Finding the biaxial strain in the (0001) plane that gives Sc2Te2Se (P-6m2) a chosen strain normal to the plane

Using VASP with PBE, runs at several values of the biaxial strain in the (0001) plane are made until the strain normal to the plane of Sc2Te2Se (P-6m2) is within 0.04 % of 0.41 %. Runs are available only at the following settings: -2, -1, +1 and +2 %.

Starting at +2 %, the calculation gives -0.36 %. The value so far is too low. Since a crystal that is stretched in a plane usually gets thinner across it, the next setting to try is -1 %, and it gives 0.19 %. Drawing a straight line through the last two results puts the target near -2.2 %. The closest setting on offer is -2 %, and it gives 0.39 %. This is close enough to 0.41 %, so no further runs are needed.